# Target minimum direct gap within crystals that contain aluminium

This search goes through 15 crystals that contain aluminium looking for a minimum direct gap of 0.80 eV (tolerance 0.10 eV). Each candidate is calculated on its own, using PBEsol in VASP.

Below is the volume per atom per candidate, as found in earlier calculations.

```
candidate   structure  volume per atom (Å³)
AlGaAg2O4          Pc                 12.98
AlIn3As3P         R3m                 26.12
Al4CdSnO8        C2/m                 11.10
AlAuTe2         I-42d                 29.49
Y2AlBN4            Pm                 11.11
Sc2AlAs2P       P-6m2                 26.26
LiAlO2            R3m                 10.09
AlIn3P4         P-43m                 24.03
CdAl2O4          Cmcm                  9.52
AlGaIn2Se6         P1                 26.86
AlInAs2         I-42d                 25.34
Sc2AlInN4          Cm                 10.86
Al2AsP          F-43m                 21.66
LiAlO2         Pna2_1                 10.12
Y3Al2InN6          Cm                 14.26
```

Earlier results for crystals that contain aluminium show that those with a larger volume per atom mostly have a smaller minimum direct gap, which helps pick the next candidate.

Starting with CdAl2O4: 2.83 eV. Too high, so we chose Al2AsP, with a larger volume per atom of 21.66 Å³. It gives 1.29 eV. The linear estimate points to a volume per atom of about 25.52 Å³. Closest among the rest is AlInAs2, with 25.34 Å³. Result: 0.73 eV. So this crystal is the one the search was after. Done after three runs.